Goal: the biaxial strain in the (100) plane where GaInTeSe (Cm)'s volume per atom comes to 24.324 Å³, within 0.020 Å³. Calculations are done with PBEsol in VASP. The choice of setting is limited to -1.5, -1, -0.5 and 0 %.

The calculation at 0 % comes first. It gives 24.623 Å³. The result is too high. Recall that stretching a crystal usually gives it more volume. We therefore try -1 % and get 24.316 Å³. This is within the tolerance of the target value. We stop here after two runs.